Our question: which of 12 films that contain rhodium has a net spin moment per atom of 2.2 μB, within 0.1 μB? We calculate the net spin moment per atom for one candidate at a time, with PBE in VASP. From earlier calculations, we have the following values of density of states near the Fermi level.

```
candidate,crystal structure,film,DOS within 0.2 eV of the Fermi level (states/eV per atom)
Ni2Rh3(100),C2/m,7.5 Å,1.829
Co2Rh(10-10),CdI2 type,11.3 Å,1.299
Co3Ag2Rh(11-20),–,"8 Å, Rh at the surface",1.292
Co2RhRu(110),P4/mmm,7.4 Å,1.700
Co2Rh3(111),–,"11 Å, Co at the surface",1.447
Co2Rh3Ir(100),–,"13 Å, Co at the surface",1.378
AlFeRh2(110),–,"8 Å, Fe at the surface",0.670
CuPdRh(0001),–,"14 Å, Cu at the surface",1.527
Pd3Pt5Rh2(101),–,"11 Å, Rh at the surface",1.929
Fe2CoRh(001),Cmcm,6.2 Å,0.730
CoRh2(001),–,"12 Å, Co at the surface",1.448
Co2Rh3Re5(110),–,"10 Å, Co at the surface",1.305
```

Here a rule from films that contain rhodium helps. As the density of states near the Fermi level goes up, the net spin moment per atom mostly goes down in these crystals. We choose accordingly.

Candidate one is Co2Rh(10-10), with a result of 1.4 μB.

Since the value is too low, a crystal with a lower density of states near the Fermi level is chosen next. This is Fe2CoRh(001), with 0.730 states/eV per atom, and it gives 2.2 μB.

That does it. Fe2CoRh(001) gives 2.2 μB and meets the target of 2.2 μB, after two runs.